# A crystal with a chosen maximum zone-centre phonon frequency without LO shift among crystals that contain arsenic

The question is which of 12 crystals that contain arsenic has a maximum zone-centre phonon frequency without LO shift of 679.4 cm⁻¹, to within 10.0 cm⁻¹. We answer it with PET-OMAD-S+D3(BJ) calculations in UPET, one candidate at a time.

The following table gives the mean nearest-neighbour distance of each candidate as obtained in earlier calculations.

| candidate | structure | mean nearest-neighbour distance (Å) |
|---|---|---|
| Al2In5As6N | Imm2 | 2.46 |
| SbAsTe2Se | R3m | 2.86 |
| Al3SbAsP | Imm2 | 2.44 |
| Al6SbAsP4 | Cm | 2.37 |
| In2AsP | R3m | 2.54 |
| TiRhAs | half-Heusler | 2.50 |
| Al2In4B2Sb3As5 | Pm | 2.35 |
| Ga5As3P2 | Imm2 | 2.36 |
| Al2AsP | R3m | 2.37 |
| Mg3BiAs2P | P-6m2 | 2.55 |
| Ga4SbAs2P | P-42m | 2.41 |
| CsAsF6 | R-3m | 1.96 |

For crystals that contain arsenic, earlier results link a larger mean nearest-neighbour distance to a lower maximum zone-centre phonon frequency without LO shift in most cases, which directs the search.

1. A first calculation for TiRhAs gives 260.1 cm⁻¹.
2. Being below the target, this points to a crystal with a smaller mean nearest-neighbour distance, and CsAsF6, at 1.96 Å, yields 675.2 cm⁻¹.

This crystal therefore matches the target of 679.4 cm⁻¹, and the search stops after two runs.